We seek, among 9 crystals of two elements, a crystal whose Young's modulus is 160.46 GPa, to within 8.00 GPa. Candidates are calculated one after another with MACE-MPA-0 in MACE.

Earlier calculations give the mean nearest-neighbour distance of every candidate. These values are collected in the following table.

| candidate | structure | mean nearest-neighbour distance (Å) |
|---|---|---|
| Co3Rh | Cu3Au type | 2.5686 |
| TaSi | rock salt | 2.5366 |
| ZrRh | CsCl type | 2.8612 |
| MnFe2 | P-3m1 | 2.4406 |
| TiSi | rock salt | 2.5254 |
| MnB2 | P6/mmm | 1.8786 |
| Mg2Pb | antifluorite | 2.9939 |
| SrO | P6_3/mmc | 2.5041 |
| ThS | rock salt | 2.8619 |

Among crystals of two elements, a larger mean nearest-neighbour distance has in earlier results mostly gone together with a lower Young's modulus. The search draws on this tendency.

The search starts with Mg2Pb. The result is 36.80 GPa.

Too low a result points to a crystal with a smaller mean nearest-neighbour distance. The choice is Co3Rh, with 2.5686 Å. It yields 268.41 GPa.

The straight line through the previous two results points to a mean nearest-neighbour distance of about 2.7668 Å. The nearest candidate left is ZrRh, whose mean nearest-neighbour distance is 2.8612 Å. The result is 87.16 GPa.

After three runs, the search has not found the wanted crystal. The results and the guiding rule place its mean nearest-neighbour distance between 2.5686 Å and 2.8612 Å, with 160.46 GPa as the aim. No untried candidate falls in this interval. The nearest value came from ZrRh, with 87.16 GPa.